Searching crystals that contain bismuth for a target band gap

Among 14 crystals that contain bismuth, we looked for a band gap of 1.91 eV, within 0.10 eV. The band gap was computed with PBE in Quantum ESPRESSO 7.5 for one candidate at a time. The candidates and their volume per atom, taken from earlier calculations, are given below.

```
candidate   structure  volume per atom (Å³)
ScInBiN          P3m1                 22.77
Ca3BiN          Pm-3m                 23.66
CaMg2Bi2        P-3m1                 30.61
NbPb2BiO6        Pmm2                 17.72
KTi2BiO6         Amm2                 12.77
AlBiAsP           R3m                 27.82
BiTe        rock salt                 34.21
Zr2Co2BiSb        R3m                 19.44
ScBBi2O6           R3                 14.40
LaBi2            Cmce                 33.55
LiBiSe3          R-3c                 25.80
NaTi2BiO6      P4/mmm                 11.86
Ba2ZnBiP         Ima2                 33.72
InBiN2         P4/mmm                 15.27
```

Earlier results for crystals that contain bismuth show that those with a larger volume per atom mostly have a smaller band gap. We used this to guide the choice.

We began with BiTe, which gives 0.00 eV. The value is too low. The next candidate, Zr2Co2BiSb, has a smaller volume per atom of 19.44 Å³ and gives 0.98 eV. To raise the result, we chose NaTi2BiO6, whose volume per atom is smaller (11.86 Å³). This gives 1.96 eV. It is therefore the crystal we were looking for. The search took three runs.